### Search over strain along a shortest lattice vector under uniaxial stress for a target band gap of WTeSe (single layer)

Using FLEUR with LDA, we change the strain along a shortest lattice vector under uniaxial stress for WTeSe (single layer) until its band gap lies within 0.004 eV of 1.404 eV. The calculations use structures relaxed previously with PBEsol. Calculations are limited to the settings 0, +0.75, +1.5 and +2.25 %.

A first calculation at 0 % yields 1.453 eV.

The first run used an end setting of the range and its result was too high, so only settings on one side remain. The next is +1.5 %, which gives 1.405 eV.

That meets the target 1.404 eV within the tolerance. Search complete after two runs.